The minimum direct gap across crystals that contain nitrogen: finding a match

In this exercise we look among 8 crystals that contain nitrogen for one with a minimum direct gap of 1.00 eV, within 0.20 eV. The minimum direct gap is calculated for one candidate at a time with r2SCAN in Quantum ESPRESSO. All calculations start from structures that were relaxed with LDA in a previous step.

The following table shows the known mean atomic mass of all candidates.

<table>
<tr><th>candidate</th><th>structure</th><th>mean atomic mass (u)</th></tr>
<tr><td>RbKH4N2</td><td>Pm</td><td>19.58</td></tr>
<tr><td>KLi2BN2</td><td>I4/mmm</td><td>15.30</td></tr>
<tr><td>KNO3</td><td>Pnma</td><td>20.22</td></tr>
<tr><td>BN</td><td>wurtzite</td><td>12.41</td></tr>
<tr><td>ScN</td><td>P6_3/mmc</td><td>29.48</td></tr>
<tr><td>KNaH4N2</td><td>Pm</td><td>11.77</td></tr>
<tr><td>TaNbN2</td><td>Imm2</td><td>75.47</td></tr>
<tr><td>AlB2N3</td><td>P6_3mc</td><td>15.10</td></tr>
</table>

The choice of candidates is guided by earlier results for crystals that contain nitrogen, in which a higher mean atomic mass mostly comes with a smaller minimum direct gap.

As a first candidate we take ScN, which gives 1.53 eV.

The result lies above the target. Following the rule of thumb, we pick a crystal whose mean atomic mass is higher, namely TaNbN2 (75.47 u), and obtain 0.88 eV.

With this result the search is over, because this crystal is the one being sought.